Our goal was a uniaxial stress of 2.000 GPa, within 0.300 GPa, for CuPd (CsCl type). The question was which strain along [110] under uniaxial stress gave this, and we found out by calculation with LDA in VASP. We restricted ourselves to -2, -1, +1 and +2 %, because no calculations could be carried out at any other setting.

The first run, at -1 %, gave -1.328 GPa.

We were too low at this stage. Since more stretching needs more tensile stress, we moved to +1 %, on the side that should correct this. That run gave 1.481 GPa.

The value moved toward the target but did not reach it. We went further to +2 %, which gave 2.959 GPa.

The results for +1 % and +2 % lay on either side of the target of 2.000 GPa, but each was outside the tolerance. Because +1 % and +2 % were adjacent settings, the search stopped here. The nearest result came from +1 %, at 1.481 GPa. Interpolating linearly, we found that the target would be met at about +1.4 %.